# Tuning the maximum zone-centre phonon frequency without LO shift of Na2TaNbO6 (R3) through the biaxial strain in the (0001) plane

This section searches for the biaxial strain in the (0001) plane at which Na2TaNbO6 (R3) has a maximum zone-centre phonon frequency without LO shift of 777.1 cm⁻¹, within 1.0 cm⁻¹. The runs use PBE in the unnamed plane-wave code. No values are stored for settings other than -1.5, -0.75, 0, +0.75 and +1.5 %.

The search opens with a run at 0 %, which gives 766.3 cm⁻¹. At this point the value is too low. To find out which way to go, a run at −1.5 % is added, and it gives 780.1 cm⁻¹.

Since the results at −1.5 % and 0 % bracket the target, −0.75 % is tried next and gives 773.2 cm⁻¹. Neither −1.5 % nor −0.75 % gives a result within the tolerance, even though these neighbouring settings enclose the target of 777.1 cm⁻¹. The better of the two is −1.5 %, at 780.1 cm⁻¹. A linear estimate between them puts the target at about −1.17 %.